Among 12 crystals that contain niobium, the workflow seeks one with a maximum zone-centre phonon frequency without LO shift within 20 cm⁻¹ of 392 cm⁻¹, calculating the maximum zone-centre phonon frequency without LO shift with PET-OMAD-S in UPET 0.3.1 for one candidate at a time. From earlier calculations, the candidates have the following values of volume per atom:

| candidate | volume per atom (Å³) |
|---|---|
| ZrHfNbN3 (P3m1) | 11.217 |
| ScNbTe2 (P-3m1) | 22.280 |
| TiNbWSi6 (P2) | 13.791 |
| TiNb2N3 (P-6m2) | 10.287 |
| Nb2BiSbS4 (P-3m1) | 20.765 |
| Ti2NbAl5 (P4/mmm) | 15.753 |
| Hf2Nb2CN3 (P4mm) | 11.141 |
| NbAlC2 (P6_3mc) | 13.039 |
| Hf3Nb2Al3 (P6_3/mcm) | 18.455 |
| NbMo2 (I4/mmm) | 15.988 |
| TaNbVC2 (R3m) | 11.710 |
| NbBiO4 (Cmmm) | 14.053 |

Among crystals that contain niobium, earlier results show that a larger volume per atom mostly goes with a lower maximum zone-centre phonon frequency without LO shift. This guides the choice of candidates.

Run 1: NbAlC2, giving 780 cm⁻¹. This is too high, so the next candidate has a larger volume per atom: Nb2BiSbS4, with 20.765 Å³. It gives 411 cm⁻¹. The crystal therefore meets the target 392 cm⁻¹, which completes the search.